## Selection of sheets that contain lead by ionisation energy

The search seeks, among 9 sheets that contain lead, one with an ionisation energy of 6.12 eV to within 0.06 eV, calculating each candidate in turn with PBE+D3(BJ) in GPAW. For each candidate, the mean nearest-neighbour distance from earlier calculations is as follows.

| candidate | form | mean nearest-neighbour distance (Å) |
|---|---|---|
| SnPbI6 | single layer | 2.944 |
| ZnPbSe2 | 2 layers | 2.592 |
| CdPbI4 | 2 layers | 3.060 |
| TiPbBr6 | single layer | 2.590 |
| PbI2 | parallel, I over a deeper I | 3.241 |
| TiPbI3Cl3 | single layer | 2.599 |
| GePbAs2 | 2 layers | 2.583 |
| K2Pb3C3O9F2 | 2 layers | 1.712 |
| PbO | single layer | 2.240 |

The choice is guided by earlier results for sheets that contain lead, in which the ionisation energy is mostly higher where the mean nearest-neighbour distance is larger.

Calculation begins with PbO, whose ionisation energy is 4.77 eV. Since the value is too low, SnPbI6 follows, with its larger mean nearest-neighbour distance of 2.944 Å. The result is 6.13 eV. This crystal meets the criterion, and the search concludes after two runs.